Using r2SCAN+D3(BJ)-ATM in the unnamed code, I compute the band gap of one candidate after another among 10 crystals of three elements until one is at 4.494 eV to within 0.200 eV.

Listing the mean nearest-neighbour distance of each candidate, taken from calculations done before:

\begin{tabular}{lrr}
\hline
candidate & structure & mean nearest-neighbour distance (Å) \\
\hline
Hf3WO8 & Immm & 2.0384 \\
Zr3SnS8 & Imm2 & 2.5596 \\
AlAgS2 & I-42d & 2.3272 \\
AlI3O9 & P6\_3 & 1.8211 \\
Zr2S3O & Pmc2\_1 & 2.4112 \\
MgNbPt2 & P4/mmm & 2.7689 \\
Sc3GaO6 & R3 & 1.9894 \\
InHO & Fddd & 2.0221 \\
Al5SbAs4 & Imm2 & 2.4695 \\
ZnCO3 & R-3c & 1.4482 \\
\hline
\end{tabular}

I go by a trend among crystals of three elements: a larger mean nearest-neighbour distance usually comes with a smaller band gap. First run: InHO, with a band gap of 2.621 eV. Below target. Next candidate: AlI3O9, mean nearest-neighbour distance 1.8211 Å, which is smaller. It gives 3.988 eV. To bring the value up I chose ZnCO3, whose mean nearest-neighbour distance of 1.4482 Å is smaller. Its result is 4.421 eV. Close enough to 4.494 eV. This is the one.